Screening crystals of space group Imm2 for a target longitudinal speed of sound

The aim here is to find which of 11 crystals of space group Imm2 has a longitudinal speed of sound of 5.091 km/s within 0.040 km/s, calculating the longitudinal speed of sound with Stillinger-Weber in LAMMPS for one candidate at a time. The table below lists the volume per atom of each candidate, as known from earlier calculations.

| candidate | volume per atom (Å³) |
|---|---|
| ZnCd2Hg2Te5 | 32.7 |
| ZnHg2Te3 | 31.8 |
| Cd3TeSeS | 28.6 |
| ZnCd2Te2Se | 29.9 |
| Zn3Cd4S7 | 22.6 |
| ZnHg2S3 | 23.2 |
| Cd4HgSe5 | 27.8 |
| Cd5Hg2Te6Se | 32.9 |
| Hg5TeSe3S | 28.5 |
| Cd2Hg3Te4Se | 32.6 |
| Hg5SeS4 | 25.7 |

For crystals of space group Imm2, previous results indicate that the longitudinal speed of sound is mostly lower when the volume per atom is larger, and the search made use of this. The first calculation, for Cd3TeSeS, gives a longitudinal speed of sound of 3.961 km/s. Since the result lies below the target, the next candidate has a smaller volume per atom. It is Zn3Cd4S7, at 22.6 Å³, and it gives 5.085 km/s. This is the crystal the search was looking for, so no further candidates were examined.